The question is which pressure gives Sn2TeSe (R-3m) a mean nearest-neighbour distance of 3.051 Å, with a tolerance of 0.005 Å. PET-OMat-S calculations in UPET settle it. The choice is limited to 0, 1.5, 3 and 6 GPa, since calculations are possible at these settings and at no others.

The first run, at 6 GPa, gives 2.971 Å.

It is known that pressure usually brings the atoms closer together. Because the current value is too low, the next run used 3 GPa and obtained 3.018 Å.

A straight line through the last two runs reaches the target at about 0.9 GPa. The nearest available setting, 1.5 GPa, gives 3.048 Å.

At 1.5 GPa, the value of 3.048 Å meets the target of 3.051 Å, after three runs in all.